## Matching a set minimum direct gap for SiC (wurtzite) by varying the biaxial strain in the (0001) plane

The minimum direct gap of SiC (wurtzite) is calculated at several values of biaxial strain in the (0001) plane with PBE in Elk, until it reaches 3.84 eV to within 0.02 eV. These calculations start from structures that had already been relaxed with r2SCAN. Results can only be obtained for -1.5, -0.75, 0, +0.75 and +1.5 %.

At 0 %, the first calculation gives 3.98 eV. The value is above the target. One run alone does not indicate the direction, so a second is made at -0.75 %, giving 4.07 eV. The last two runs, joined by a straight line, reach the target at approximately +1.17 %. The next run is therefore at +1.5 %, which gives 3.78 eV. On a linear estimate from the two latest runs, the target lies near +1.03 %. The nearest setting is +0.75 %, giving 3.88 eV. No available setting reaches 3.84 eV within the tolerance. The adjacent settings +0.75 % and +1.5 % give results on either side of it. Setting +0.75 % is the closer, with 3.88 eV, and a linear estimate between the two gives about +1.05 %.